Determination of the pressure that sets the lattice parameter a of Ba2ZrTiO6 (P4/mmm)

Target: a lattice parameter a of 4.11 Å for Ba2ZrTiO6 (P4/mmm), within 0.01 Å. Variable: pressure. Method: CHGNet 0.3.0 in the chgnet package. The settings at which a run can be performed are 0, 3, 6 and 12 GPa, and no intermediate values are available.

A first calculation at 0 GPa gives 4.17 Å. So far the result is too high. It is known that pressure usually shortens the lattice parameters. The next setting is therefore 3 GPa, and it yields 4.14 Å. Fitting a straight line to the last two results puts the target near 6.0 GPa. The run is made at 6 GPa, the nearest available setting, and gives 4.11 Å. The result matches 4.11 Å within the tolerance. The search ends here.